This page records a search for the pressure at which the lattice parameter b of Na4IrRuO6 (C2) comes to 9.321 Å, with a tolerance of 0.009 Å. All runs use PBEsol in Quantum ESPRESSO 7.5. Any answer must be taken from the settings that can actually be run, which are 0, 2, 4 and 6 GPa.

At 0 GPa, the first value obtained is 9.390 Å. So far the result is too high, and we know that pressure usually shortens the lattice parameters. That points to 2 GPa as the next setting. It gives 9.342 Å. The result moved towards the target without reaching it, so 6 GPa, further along, is next. It yields 9.254 Å. Between 2 GPa and 6 GPa the result crosses the target, so we run at 4 GPa, which sits between the two. This yields 9.297 Å. The target of 9.321 Å sits between the values for the adjacent settings 2 GPa and 4 GPa, and neither lies within the tolerance. The search therefore stops with no setting found. The best of the two is 2 GPa, at 9.342 Å, and linear interpolation suggests the target would be reached at about 2.9 GPa.